To find an elastic constant C12 of 42 GPa within 4 GPa among 9 crystals that contain copper, the candidates are calculated one by one with PET-MAD-S 1.6 in UPET 0.3.1. Earlier calculations give the volume per atom of each candidate, listed in the following table.

| candidate | structure | volume per atom (Å³) |
|---|---|---|
| Cu3Br4F2 | I4/mmm | 22.5 |
| Cu5Mo | P6_322 | 12.3 |
| Cu2HgSiTe4 | I-4 | 28.2 |
| CuPbPF | P4/mmm | 19.1 |
| Cu2AgAsSe4 | I-42m | 22.8 |
| LiCuF2 | P6_3/mmc | 9.4 |
| CuAuGe2 | P-3m1 | 17.3 |
| CuAgIrRu | P3m1 | 14.2 |
| LiCuBrF | R3m | 17.7 |

Among crystals that contain copper, a larger volume per atom mostly goes with a smaller value of elastic constant C12, according to earlier results. The search makes use of this.

For Cu5Mo, the first candidate, the calculation gives 149 GPa. The result lies above the target. The search therefore moves to Cu2HgSiTe4, whose volume per atom is larger at 28.2 Å³, and obtains 44 GPa. With this result the search for a crystal matching 42 GPa is complete.